Here's a search through 8 crystals of space group P-6m2 for an effective electron mass of 0.090 mₑ (tolerance 0.020 mₑ). Each effective electron mass is an LAK calculation in VASP 6.6.1, done one candidate at a time. From earlier calculations we already know the band gap of every candidate:

<table>
<tr><th>candidate</th><th>band gap (eV)</th></tr>
<tr><td>SiGeO4</td><td>4.74</td></tr>
<tr><td>CsZnAs</td><td>0.75</td></tr>
<tr><td>CsZnP</td><td>1.11</td></tr>
<tr><td>YAlN2</td><td>0.98</td></tr>
<tr><td>LuSc2AlO6</td><td>4.22</td></tr>
<tr><td>CsZnSb</td><td>0.68</td></tr>
<tr><td>KCdGeO3F</td><td>1.44</td></tr>
<tr><td>KSrGeO3F</td><td>3.00</td></tr>
</table>

Among crystals of space group P-6m2, the earlier data show band gap and effective electron mass mostly rising together: a larger band gap usually means a larger effective electron mass. The choice of candidates follows that. The first candidate is CsZnSb, and its effective electron mass comes out at 0.066 mₑ. The value falls short, so the search moves to a larger band gap. CsZnAs, with 0.75 eV, comes out at 0.099 mₑ. This one meets the target of 0.090 mₑ, so the search ends here after two runs.